**The biaxial strain in the (100) plane required for a chosen density in CoNiSiGe (P2_1)**

At which biaxial strain in the (100) plane does the density of CoNiSiGe (P2_1) come to 7.888 g/cm³, to within 0.006 g/cm³? We answer this question with PBEsol calculations in VASP. Calculations are available only at the following settings: -1.5, -1, -0.5 and 0 %.

We begin at −1.5 %, which yields 7.957 g/cm³.
Because stretching a crystal usually lowers its density, a result that is too high tells us on which side of the current setting to look. The next run uses −0.5 % and yields 7.884 g/cm³.
The result is within the tolerance, so the target of 7.888 g/cm³ is met and no further runs are needed.
By interpolation between the runs, a value of precisely 7.888 g/cm³ would be expected at about −0.555 %.